Which of 11 crystals of space group Amm2 that contain nitrogen comes to a longitudinal speed of sound of 8.89 km/s, within 0.10 km/s? Calculations with MACE-MPA-0 in MACE 0.3.16, made one candidate at a time, answer this.

The search draws on the known mean atomic mass of each candidate, given in this table.

<table>
<tr><th>candidate</th><th>mean atomic mass (u)</th></tr>
<tr><td>TaCr2CN2</td><td>54</td></tr>
<tr><td>GePN3</td><td>29</td></tr>
<tr><td>TaMo2CN2</td><td>69</td></tr>
<tr><td>TaW2CN2</td><td>98</td></tr>
<tr><td>TaV2CN2</td><td>54</td></tr>
<tr><td>TaNb4N5</td><td>62</td></tr>
<tr><td>Ti4V4CN7</td><td>32</td></tr>
<tr><td>Ta3W2N5</td><td>98</td></tr>
<tr><td>Ta2Nb3C2N3</td><td>71</td></tr>
<tr><td>Hf4Ti4CN7</td><td>63</td></tr>
<tr><td>Ta3V2N5</td><td>71</td></tr>
</table>

In earlier results for crystals of space group Amm2 that contain nitrogen, those with a higher mean atomic mass mostly had a lower longitudinal speed of sound. I relied on this when choosing the next candidate.

I began with Hf4Ti4CN7, which gave 6.90 km/s. To bring the value up, I chose GePN3, whose mean atomic mass is lower at 29 u. Its result was 8.90 km/s. That places the crystal within the tolerance, and the search among the candidates ended there.